For Sr2TiRuO6 (P4/mbm), the biaxial strain in the (001) plane is sought at which the density equals 5.676 g/cm³ to within 0.010 g/cm³. Each run uses PBE in VASP. The available settings are limited to -2, -1, 0, +1 and +2 %.

A first calculation at -2 % gives 5.822 g/cm³. So far the value is too high. The next setting, 0 %, is chosen on the side indicated by the fact that stretching a crystal usually lowers its density, and it gives 5.678 g/cm³. This run is within the tolerance, and the search concludes after two runs.